I search for the share of Zr replaced by Hf at which the lattice parameter a of ZrN (NiAs type) comes to 3.1973 Å, accepting a deviation of 0.0020 Å. Each run is a MACE-MPA-0 calculation in MACE 0.3.16. I can only carry out calculations at 0, 5.56, 12.5 and 25 % and at no other setting.

Starting at 5.56 %, I get 3.2063 Å.

Since the result is too high and a single run shows no direction, I add a run at 12.5 %. It yields 3.2016 Å.

That moved toward the target but fell short. I continue to 25 % and get 3.1933 Å.

No setting meets the tolerance. 12.5 % and 25 % are neighbours and bracket the target of 3.1973 Å, yet both miss it. I take 25 % as the closest, with 3.1933 Å, and note that linear interpolation puts the target at about 19.0 %.

The table below lists every run I made, in the order I made them.

\begin{tabular}{lr}
\hline
share replaced (\%) & a (Å) \\
\hline
5.56 & 3.2063 \\
12.5 & 3.2016 \\
25 & 3.1933 \\
\hline
\end{tabular}